## The elastic constant C11 of crystals of three elements and the search for a target value

The search is among 10 crystals of three elements. The target is an elastic constant C11 of 348.7 GPa, within 9.0 GPa. Calculations are made singly, with PET-OMat-S in UPET.

Earlier work provides mean nearest-neighbour distance for each candidate, as listed in the following table.

\begin{tabular}{lrr}
\hline
candidate & structure & mean nearest-neighbour distance (Å) \\
\hline
Pb2TeS & P4/mmm & 3.16 \\
Hg4SeS3 & P-43m & 2.62 \\
TiAl2Ni & Heusler & 2.64 \\
BaLi4N2 & I4\_1/amd & 2.11 \\
CrCoO3 & R32 & 1.94 \\
Y2AsN & P3m1 & 2.40 \\
TaSiC2 & P-6m2 & 2.03 \\
Zn5NiCu4 & P4/mmm & 2.57 \\
VNiSi4 & R-3m & 2.36 \\
K5AuSb2 & R-3m & 3.27 \\
\hline
\end{tabular}

The choice is guided by earlier results for crystals of three elements. In these, a larger mean nearest-neighbour distance mostly went with a lower elastic constant C11.

The search begins with TiAl2Ni. It gives 139.8 GPa.

This is too low. So a crystal with a smaller mean nearest-neighbour distance is taken next: CrCoO3, with 1.94 Å. It gives 350.2 GPa.

This is the crystal that was looked for, and the search ends.